Task: among 14 crystals of two elements, find one with an elastic constant C33 of 166.25 GPa, within 10.00 GPa. I compute one candidate at a time, using PET-OMat-S in UPET.

Known volumes per atom of the candidates, from earlier calculations:

```
candidate,volume per atom (Å³)
NiPd (P-3m1),13.28
CdS (wurtzite),26.17
NbMn (R-3m),14.96
Mn8Cr (I4/mmm),11.23
Al2Cd (CdI2 type),18.74
Ge7Sn3 (R3m),27.70
CeY (R-3m),30.94
Mn4H5 (P-42m),7.61
GdPt5 (P6/mmm),18.47
CuO (P4_2/mmc),11.08
LiCu2 (CdI2 type),12.18
NiRu11 (P-6m2),13.58
AlAu5 (R32),17.45
Y2O3 (P-3m1),13.75
```

Previous results for crystals of two elements link volume per atom and elastic constant C33. Those with a larger volume per atom mostly have a lower elastic constant C33, and I choose on that basis.

NbMn comes first. It gives 290.96 GPa. The result is above the target, so the next pick has a larger volume per atom. That is Al2Cd, with 18.74 Å³, and it gives 72.58 GPa. The last two results, joined by a straight line, point to a volume per atom of about 17.12 Å³. I pick AlAu5, at 17.45 Å³, and get 166.53 GPa. This crystal meets the target. Done after three runs.